For InF3 (R-3c), the aim is a lattice parameter a of 4.80 Å within 0.02 Å. The pressure is varied, and each setting is calculated with r2SCAN in GPAW. Only the settings 0, 5, 10 and 15 GPa were available for the runs.

A first calculation at 0 GPa gives a value of 5.23 Å. With the value too high, the choice of the next setting follows from the fact that pressure usually shortens the lattice parameters. Accordingly, 5 GPa is tried next, and it yields 4.92 Å. The direction was right and the step too short. A run further on, at 10 GPa, gives 4.81 Å. The search is therefore complete after three runs.